For Zn5CdTe6 (Cm), we search for the share of Zn replaced by Mg that brings the formation energy to -0.546 eV/atom. A result within 0.020 eV/atom counts as a match. The method is r2SCAN, and the program is VASP. Only the following settings are possible for the runs: 0, 20, 60, 80 and 100 %.

We begin with a run at 100 %. It gives -0.975 eV/atom. The search started at one end of the range, and the result was too low. That leaves only the settings on one side. I chose 80 % for the next run. The result was -0.882 eV/atom. The last two runs give a linear estimate of about 8 %. The nearest available setting is 0 %. It gives -0.554 eV/atom. This is within the tolerance of the target, so the search ends.